Tuning TiTaSi4 (F222) to a target density by way of the biaxial strain in the (010) plane

Goal: find the biaxial strain in the (010) plane at which the density of TiTaSi4 (F222) reaches 6.64 g/cm³, within 0.02 g/cm³. Calculations with PBEsol in CP2K 2026.2 answer this. Runs are possible only at -2, -1, 0, +1 and +2 %.

Run one is at +2 % and gives 6.42 g/cm³. Stretching a crystal usually lowers its density. With the current value too low, that points to 0 %, which gives 6.64 g/cm³. 0 % meets the target with 6.64 g/cm³, after two runs.